Which of 15 crystals that contain cobalt has a density of 11.362 g/cm³, within 0.300 g/cm³? We answer this by calculating one candidate at a time with MACE-MPA-0 in MACE. Each candidate is listed below with its mean atomic mass, which is known in advance.

| candidate | structure | mean atomic mass (u) |
|---|---|---|
| CoPd | C2/m | 83 |
| Ga2CoO4 | spinel | 37 |
| FeCo3Ni3Pt | P4mm | 75 |
| HfFeCoNi | Pmm2 | 88 |
| Li2Mg4CoAu | R-3m | 46 |
| MnCoTeC | Pmn2_1 | 63 |
| Al6Co2NiCuRh2 | Pmm2 | 51 |
| FeCoB | Ima2 | 42 |
| LuCo4B | P6/mmm | 70 |
| Co4CuPdPt2 | P2/m | 99 |
| Al2CoRu | I4mm | 53 |
| ZnCo | WC type | 62 |
| Co3NiGe2 | Pm | 63 |
| AlCoNi | P3m1 | 48 |
| YCoIr4 | Cmmm | 153 |

Earlier results for crystals that contain cobalt show that those with a higher mean atomic mass mostly have a higher density. This guides the choice of the next candidate.

We begin with AlCoNi. Result: 6.716 g/cm³. Since we are below the target, we move to a higher mean atomic mass. Co4CuPdPt2, at 99 u, gives 12.598 g/cm³. Linear estimate from the last two points: a mean atomic mass of about 88 u. The closest remaining candidate is HfFeCoNi, at 88 u, and it yields 10.553 g/cm³. Here the search is closed with a negative result. The wanted crystal, aimed at 11.362 g/cm³, should have a mean atomic mass from 88 u to 99 u, judging by the guiding rule and the data at hand. No untried candidate has a mean atomic mass there. Of all three runs, the one closest to the goal gave 10.553 g/cm³ for HfFeCoNi.